**Finding the strain along [100] under uniaxial stress that gives FeNiPt2 (P4/mmm) a set uniaxial stress**

We look for the strain along [100] under uniaxial stress that brings the uniaxial stress of FeNiPt2 (P4/mmm) to 0.969 GPa, to within 0.200 GPa, with MACE-MPA-0 calculations run in MACE 0.3.16. You can run the calculation at -1, -0.5, +0.5 and +1 %, but at no other setting.

The run at −0.5 % comes first and returns −0.895 GPa.
The value so far is too low. Since more stretching needs more tensile stress, the next setting is +1 %, which gives 1.915 GPa.
A straight line through the last two results points to roughly +0.50 %. We take +0.5 %, the nearest setting available, and get 0.963 GPa.
That meets the target 0.969 GPa within the tolerance. Search complete after three runs.